For Ba (bcc), the mean nearest-neighbour distance depends on the pressure. The aim is to find the setting that gives 4.0508 Å within a tolerance of 0.0200 Å, and PBEsol calculations in the unnamed plane-wave code are used for this. It is assumed that runs are possible at 0, 1.5, 3 and 4.5 GPa and at no other settings.

First, the calculation is carried out at 0 GPa. The result is 4.2279 Å. The next setting is fixed by the observation that pressure usually brings the atoms closer together. As the present value is too high, the run is made at 1.5 GPa. It gives 4.0420 Å. This is within the tolerance, and the search is ended.